The thickness of a film with (010) faces needed for a given mean nearest-neighbour distance of MgZnO2 (Pmc2_1)

For MgZnO2 (Pmc2_1), the question is which thickness of a film with (010) faces gives a mean nearest-neighbour distance of 1.9262 Å, with a tolerance of 0.0030 Å. The runs use r2SCAN+rVV10 in the unnamed plane-wave code. Calculations are available only at 5.6, 11.2, 16.8 and 22.4 Å.

The calculation at 16.8 Å, the first in the series, gives 1.9370 Å. The value is too high, and a single run does not tell which direction to take, so a second run follows at 5.6 Å, giving 1.8856 Å. With the target between the results at 5.6 Å and 16.8 Å, 11.2 Å is chosen next, between the two. It yields 1.9242 Å. The result is within the tolerance, and with that the search is complete after three runs.

For reference, the runs are summarized below in the order in which they were performed.

\begin{tabular}{lr}
\hline
thickness (Å) & mean nearest-neighbour distance (Å) \\
\hline
16.8 & 1.9370 \\
5.6 & 1.8856 \\
11.2 & 1.9242 \\
\hline
\end{tabular}